Runs with r2SCAN in the unnamed code are made on 12 films that contain lithium, one candidate at a time, to find one with an ionisation energy of 2.964 eV to within 0.100 eV. The band gap of each candidate is known from earlier calculations:

| candidate | crystal structure | film | band gap (eV) |
|---|---|---|---|
| Li2NbBiO6(11-20) | R-3 | 10.5 Å | 1.43 |
| Li2Se(111) | antifluorite | 17.4 Å | 3.68 |
| LiF(110) | rock salt | 7.2 Å | 6.89 |
| Li5Zn7Cu2P7(110) | – | 14 Å, Cu at the surface | 0.79 |
| Li2TaSbO6(11-20) | R-3 | 5.2 Å | 3.34 |
| LiNbO2(11-20) | P6_3/mmc | 4.3 Å | 0.22 |
| Li2SiO3(110) | Cmc2_1 | 4.6 Å | 4.71 |
| LiCuBrCl(11-20) | P3m1 | 7.8 Å | 2.78 |
| LiH(110) | rock salt | 14.2 Å | 3.63 |
| Li2O(311) | antifluorite | 5.5 Å | 2.62 |
| LiTaO3(11-20) | R3c | 5.2 Å | 4.44 |
| LiGeBO4(100) | I-4 | 11.3 Å | 4.25 |

For films that contain lithium, earlier data show a higher ionisation energy mostly accompanying a larger band gap. That trend informs which candidate comes next.

The first candidate is LiCuBrCl(11-20), and its ionisation energy comes out as 5.397 eV. As the result is above the target, the next candidate should have a smaller band gap. LiNbO2(11-20), at 0.22 eV, comes out at 2.970 eV. That is the one. Two runs in all.